Among 14 crystals of space group Pmm2 that contain phosphorus, one with a density of 5.2 g/cm³ to within 0.1 g/cm³ is sought. Each candidate in turn is calculated with PBEsol in SIESTA.

The candidates and their known mean atomic masses are as follows.

```
candidate	mean atomic mass (u)
Ga2InSbAsP	80.32
Al6As4PN	42.21
Ga2In2As3P	78.10
CuAsPI	74.09
Al4As3P	45.46
InBSbP	69.59
AlGaIn2As3P	72.76
GaBiAsP	96.15
AlGa3P3N	42.88
In3AsP2	80.22
Mg4PTe2Br	57.91
TaNbP2	83.95
GaTlAsP	95.00
Zn4PTe2Br	78.45
```

Among crystals of space group Pmm2 that contain phosphorus, a higher mean atomic mass has mostly gone together with a higher density in earlier results, and the choice of candidates follows this trend.

The first candidate is GaTlAsP, whose density comes out as 6.3 g/cm³. The result is too high. The next candidate therefore has a lower mean atomic mass: Ga2InSbAsP, at 80.32 u, which gives 5.2 g/cm³. This crystal is therefore the one sought, and the search ends.